At which pressure does the mean nearest-neighbour distance of Si2GeN4 (Pm) reach 1.730 Å, within 0.004 Å? We answer this with PBE calculations in the unnamed plane-wave code. Our setup supports runs at 0, 5, 10 and 20 GPa only.

Starting at 0 GPa, the calculation gives 1.764 Å. Because pressure usually brings the atoms closer together, a result that is too high points to 5 GPa as the next setting. That run gives 1.752 Å. A straight line through the two latest results meets the target near 14.2 GPa, so the next run uses 10 GPa and returns 1.741 Å. Since the last step did not go far enough, the next run lies beyond it, at 20 GPa, and gives 1.722 Å. Both neighbouring settings, 10 GPa and 20 GPa, miss the tolerance, although their results lie on either side of the target of 1.730 Å. Of the two, 20 GPa is closer, with 1.722 Å. A linear estimate puts the target at about 15.8 GPa.